**Screening crystals of three elements for a chosen value of the minimum direct gap**

Among 9 crystals of three elements, the aim is to find one with a minimum direct gap of 1.651 eV, within 0.060 eV, calculating one candidate at a time with r2SCAN+rVV10 in VASP. Structural relaxation had already been done with rev-vdW-DF2, and the calculations use those structures.

The following table gives the known mean atomic mass of every candidate.

```
candidate	mean atomic mass (u)
WMoSe4 (P-3m1)	99.28
CdGeO2 (Pnma)	54.26
GeSnS2 (Pmn2_1)	63.86
Cu2ICl (Amm2)	72.36
Mo2TeSe3 (P3m1)	92.74
SnPbO2 (Pmn2_1)	89.48
ZnSnO2 (Pm)	54.02
AlB2N3 (Fmm2)	15.10
MgIn2H8 (P-3m1)	23.82
```

Within crystals of three elements, earlier results show that the minimum direct gap is mostly smaller where the mean atomic mass is higher. This tendency guides the selection. With Mo2TeSe3 as the first candidate, the result is 1.098 eV. Too low a result points to a lower mean atomic mass, and GeSnS2, at 63.86 u, is calculated next, yielding 1.299 eV. The result is too low, so the next candidate should have a lower mean atomic mass: ZnSnO2, at 54.02 u, which gives 1.612 eV. Since the result is close enough to the target of 1.651 eV, this is the crystal sought, found after three runs.